Using PBEsol in VASP 6.6.1, we look for the biaxial strain in the (11-20) plane at which the strain normal to the plane of LaLuO3 (P3m1) comes to -0.846 %, with a tolerance of 0.200 %. For this question, the available settings are -1.6, -0.8, +0.8 and +1.6 %, and we cannot compute any values in between.

At -0.8 %, our first run yields 0.870 %. So far the result is too high. We know that a crystal that is stretched in a plane usually gets thinner across it. This points to +0.8 %, which yields -0.859 %. This meets the target of -0.846 % within the tolerance, and the search finishes after two runs.